We look for the share of Fe replaced by Ru at which NbFeSb (half-Heusler) has a mean nearest-neighbour distance of 2.5689 Å, within 0.0050 Å, using PBEsol calculations in VASP. Calculations are available only at the following settings: 0, 25, 50, 75 and 100 %.

The search begins at 75 %, with a result of 2.5937 Å.
The value is above the target, but the direction is not yet known, so we try 100 %. This gives 2.6509 Å.
Reversing direction, the run at 50 % gives 2.5814 Å.
The direction was right, the step too small. A run at 25 %, further on, gives 2.5674 Å.
The search is complete, since the result now meets the target of 2.5689 Å within the tolerance. It used four runs.
Between the runs, an interpolation places 2.5689 Å at about 27.7 %.